## Target change in volume per atom for TaGaCu4O8 (I-4m2): search over pressure

Calculations with PBEsol in the unnamed plane-wave code are used to determine the pressure at which the change in volume per atom of TaGaCu4O8 (I-4m2) equals -7.334 %, within 0.300 %. Calculations are available only at the following settings: 2, 4, 6 and 8 GPa.

A first calculation at 8 GPa gives -8.875 %. The first run used the extreme setting at one end of the available range, and its value was already too low. Only settings on one side of it could therefore raise the value, and the next run used 6 GPa, which gave -7.438 %. The result agrees with the target of -7.334 % within the tolerance, so no further runs were made.